Crystals that contain magnesium: a search on maximum zone-centre phonon frequency without LO shift

There are 14 crystals that contain magnesium to choose from. We want one whose maximum zone-centre phonon frequency without LO shift is 395.8 cm⁻¹, to within 20.0 cm⁻¹. The maximum zone-centre phonon frequency without LO shift is calculated for each candidate in turn, with SIESTA at the PBE level. The volume per atom of every candidate is already known from earlier calculations. Here they are.

```
candidate,volume per atom (Å³)
Mg2ZrSnO6 (Fm-3m),13.62
MgGeN2 (R3m),12.56
Mg2Zn2SeS3 (P3m1),23.05
SrMg2N2 (P-3m1),14.93
Mg3ZnS4 (Pm-3m),17.82
MgPt2 (cubic Laves),17.59
MgCdSe2 (R3m),28.73
LiMg2Pt (Heusler),16.71
MgAl2 (cubic Laves),18.96
MgTiNi2Bi2 (R3m),19.79
SrMgF4 (R-3m),13.74
MgZnSe2 (R-3m),20.53
MgHgNF (P3m1),16.66
SrMgCuP2 (P3m1),21.33
```

Among crystals that contain magnesium, a larger volume per atom mostly goes with a lower maximum zone-centre phonon frequency without LO shift. This comes from earlier results. It helps us pick the next candidate.

For SrMg2N2, the first candidate, we get 472.2 cm⁻¹.

This is too high. So we pick a crystal with a larger volume per atom: MgHgNF, at 16.66 Å³. It gives 537.0 cm⁻¹.

MgHgNF went the wrong way. The volume per atom alone does not decide the outcome. Since the value is too high, we look for a larger volume per atom. MgTiNi2Bi2 has 19.79 Å³. It gives 244.6 cm⁻¹.

A linear estimate from the last two points suggests a volume per atom near 18.17 Å³. The closest remaining crystal is Mg3ZnS4, at 17.82 Å³. The result is 305.5 cm⁻¹.

This is too low. So we pick a crystal with a smaller volume per atom: LiMg2Pt, at 16.71 Å³. It gives 381.1 cm⁻¹.

The result is close enough to the target. So this crystal is the one we wanted.